Hf2TiSiO8 (Cmm2): matching a target density through the biaxial strain in the (100) plane

We searched for the biaxial strain in the (100) plane at which Hf2TiSiO8 (Cmm2) had a density of 6.96 g/cm³, allowing a deviation of 0.02 g/cm³. All runs used PET-OMat-S in UPET 0.3.1. We could only run calculations at -2, -1, 0, +1 and +2 %, so we limited the search to these settings.

At 0 %, the first calculation gave 7.08 g/cm³. At this point the value was too high. We knew that stretching a crystal usually lowers its density, so we chose +2 % as the next setting, on the side that this pointed to. It gave 6.85 g/cm³. From the last two points, a straight line gave about +1.0 % for the target. The nearest available setting was +1 %. It gave 6.97 g/cm³. This met the target of 6.96 g/cm³ within the tolerance, so we stopped.

The following table summarizes each run described above, from the first to the last.

| strain (%) | density (g/cm³) |
|---|---|
| 0 | 7.08 |
| 2 | 6.85 |
| 1 | 6.97 |